## Adjusting the biaxial strain in the (001) plane to set the volume per atom of Nb8As3P5 (Cm)

The task here is to find the biaxial strain in the (001) plane at which the volume per atom of Nb8As3P5 (Cm) comes to 16.35 Å³, within 0.03 Å³. We answer it by calculation with PBEsol in the unnamed code. Calculations are available only at the following settings: 0, +1, +2 and +3 %.

The first run, at 0 %, gives 16.14 Å³. The value so far is too low. Since stretching a crystal usually gives it more volume, the next setting lies on the side that corrects this, and it is +2 %. It gives 16.51 Å³. A linear estimate from the last two runs places the target near +1.1 %. We take the nearest available setting, +1 %, and obtain 16.33 Å³. The result meets the target of 16.35 Å³ within the tolerance, which ends the search after three runs.

All runs discussed so far are collected in the following table, in the order in which they were carried out.

| strain (%) | volume per atom (Å³) |
|---|---|
| 0 | 16.14 |
| 2 | 16.51 |
| 1 | 16.33 |